Among 15 films that contain nitrogen, we seek one whose band gap is 0.386 eV, to within 0.090 eV. Each candidate is calculated in turn with PBEsol, using GPAW. Earlier work has established the mean nearest-neighbour distance of all candidates. The values are as follows.

| candidate | crystal structure | film | mean nearest-neighbour distance (Å) |
|---|---|---|---|
| ZnSnN2(11-20) | P3m1 | 3.4 Å | 1.9264 |
| BN(110) | zinc blende | 6.4 Å | 1.5055 |
| ScAlN2(010) | C2/m | 4.5 Å | 1.9892 |
| ZrTiN2(110) | P4/mmm | 4.4 Å | 2.1016 |
| YN(001) | rock salt | 7.3 Å | 2.3471 |
| NbN(11-20) | WC type | 8.8 Å | 2.1382 |
| ScInN2(100) | C2/m | 4.8 Å | 2.1120 |
| WN(11-20) | WC type | 10.0 Å | 2.1343 |
| YAlN2(11-20) | R-3m | 4.8 Å | 2.0570 |
| Hf3TiN2(010) | Amm2 | 3.7 Å | 2.1234 |
| Nb2CN(100) | Imm2 | 8.9 Å | 2.1340 |
| AlN(11-20) | wurtzite | 9.3 Å | 1.8499 |
| Ta2NbN3(10-10) | P-62m | 13.5 Å | 2.0454 |
| AlBN2(11-20) | P3m1 | 4.3 Å | 1.5759 |
| InAlN2(010) | Pna2_1 | 16.6 Å | 1.9363 |

Among films that contain nitrogen, a larger mean nearest-neighbour distance has mostly gone together with a smaller band gap in earlier results. We use this tendency to choose among the candidates. We begin with BN(110), for which the calculation gives 2.147 eV. Too high a value calls for a larger mean nearest-neighbour distance. The next candidate is InAlN2(010), at 1.9363 Å, and it yields 1.352 eV. The value lies above the target, which points to a crystal with a larger mean nearest-neighbour distance. For NbN(11-20), with 2.1382 Å, the result is 0.000 eV. Joining the last two results by a straight line, we expect the target at a mean nearest-neighbour distance of roughly 2.0806 Å. Among the candidates left, ZrTiN2(110) (2.1016 Å) is nearest, and its result is 0.000 eV. This is too low, so a crystal with a smaller mean nearest-neighbour distance is taken next: ScAlN2(010), with a mean nearest-neighbour distance of 1.9892 Å. It gives 0.352 eV. The result matches the target of 0.386 eV within the tolerance, so this is the crystal we were looking for.